Which biaxial strain in the (001) plane brings the density of SiGeN2O (P2_1) to 3.86 g/cm³, within 0.01 g/cm³? Calculations with LDA, carried out in VASP, settle this. The available runs are limited to -2.4, -1.2, 0, +1.2 and +2.4 %.

At 0 %, the calculation yields 3.79 g/cm³. The value so far is too low. It is known that stretching a crystal usually lowers its density. The next setting is therefore −2.4 %, on the side this points to. It gives 3.93 g/cm³. The last two runs define a straight line. It meets the target at roughly −1.2 %, so the next run is at −1.2 %. The value is 3.86 g/cm³. The result falls within the tolerance around the target. The search is complete after three runs.